TiAl (WC type): solving for the biaxial strain in the (0001) plane at a wanted density

Calculations with EAM in LAMMPS were used to find the biaxial strain in the (0001) plane at which the density of TiAl (WC type) is 3.65 g/cm³, within 0.01 g/cm³. There are no runs outside -1, 0, +1 and +2 %, so intermediate settings cannot be checked.

The initial calculation at 0 % gives 3.75 g/cm³. Current result: too high. Stretching a crystal usually lowers its density, so the correction points one way, and +2 % is the next run. It gives 3.65 g/cm³. That is close enough to 3.65 g/cm³ to be within the tolerance, so no further runs are needed.